Which of 13 crystals that contain rhenium has a maximum atomic spin moment of 6.97 μB, within 0.20 μB? To find out, I calculated the maximum atomic spin moment of the candidates one at a time with PBE+U in VASP.

The following table gives the volume per atom of the candidates, taken from earlier calculations.

```
candidate,structure,volume per atom (Å³)
Eu2Re15Ge2,R-3m,17.23
La5CoRe3O16,P-1,13.20
Mn2CoReO6,P-1,10.99
CrReO3F2,P2_1/m,13.91
Gd5Re2C7,Cmmm,14.80
LiCoRe2O8,C2/c,11.61
GdRe4Si6,I-42m,17.44
VReSbO6,P2_1,13.61
Ba2CrReO6,I4/mmm,13.21
Ca4Fe6ReO16,Fmm2,17.51
EuRe2SiB,Cmcm,16.82
Ca4Cr6ReO16,C2,16.19
Ba4MnRe2O12,R-3m,14.44
```

Earlier results for crystals that contain rhenium show that those with a larger volume per atom mostly have a larger maximum atomic spin moment. I used this to guide the choice of candidates.

The first calculation, for Ba4MnRe2O12, gave 4.57 μB.

This value is too low. A larger volume per atom was called for, so I chose GdRe4Si6, at 17.44 Å³, which gave 6.89 μB.

This is the crystal I was looking for, so the search ends here.